We asked at which pressure the Fermi velocity of ScAl3 (Cu3Au type) reaches 8.340 ×10⁵ m/s, to within 0.020 ×10⁵ m/s, and answered this with r2SCAN calculations in the unnamed plane-wave code. The setting can take only the values 0, 2.5, 5 and 10 GPa, and no other values were available for the calculations.

We started at 0 GPa, which gives 8.157 ×10⁵ m/s. Because the first run was made at an extreme setting and its value came out too low, the search can move in one direction only. With 5 GPa, the result is 8.475 ×10⁵ m/s. The linear estimate based on the last two runs is about 2.9 GPa. At 2.5 GPa, the nearest setting available, the result is 8.336 ×10⁵ m/s. The result falls within the tolerance, which completes the search after three runs.